I search for the strain along [0001] under uniaxial stress that gives Al2GaAs2P (P3m1) a mean nearest-neighbour distance of 2.413 Å (tolerance 0.001 Å), calculating with PBEsol in VASP. I can only run the calculations at -1, -0.5, 0, +0.5 and +1 %.

The first setting I try is 0 %. Result: 2.411 Å. Stretching a crystal usually moves its atoms apart. With the current value too low, that points me to +0.5 %, and the run there gives 2.414 Å. That is inside the tolerance, and I need no further runs.